We determine, with PBE in SIESTA, the pressure at which Nb4AlC3 (P6_3/mmc) attains a mean nearest-neighbour distance of 2.271 Å to within 0.002 Å. Calculations are available only at 0, 2, 4 and 8 GPa.

Starting at 4 GPa gives 2.277 Å.

With the value too high, the next step follows from physics: pressure usually brings the atoms closer together. Hence 8 GPa, giving 2.266 Å.

Settings 4 GPa and 8 GPa are neighbours whose results enclose the target of 2.271 Å. Neither is within tolerance, so no setting qualifies. The closest result, 2.266 Å, comes from 8 GPa. A linear estimate places the target at about 6.2 GPa.